Finding the strain along [110] under uniaxial stress that gives MgAg (CsCl type) a chosen density

Using VASP 6.6.1 with PBE, we search for the strain along [110] under uniaxial stress at which the density of MgAg (CsCl type) equals 5.84 g/cm³ within 0.01 g/cm³. Calculations can only be run at the following settings: -1.5, 0, +1.5 and +3 %.

The first calculation is made at 0 % and gives 5.92 g/cm³. The value so far is too high. Since stretching a crystal usually lowers its density, the next setting should be +1.5 %, which gives 5.89 g/cm³.

A linear estimate from the last two runs puts the target at about +4.0 %. The nearest setting we can use is +3 %, giving 5.84 g/cm³. That is within the tolerance, so the search finishes after three runs.